The question is at which biaxial strain in the (001) plane the volume per atom of KTaO3 (cubic perovskite) reaches 12.52 Å³, within 0.04 Å³. Calculations with PBEsol in VASP 6.6.1 answer it. Runs are possible only at the following settings: -2, -1, 0, +1 and +2 %.

A first run at 0 % gives 12.71 Å³. The last result was too high. It follows from physics that stretching a crystal usually gives it more volume. The search accordingly proceeds to -1 %. The run gives 12.50 Å³. The target of 12.52 Å³ is met within the tolerance. The search stops here.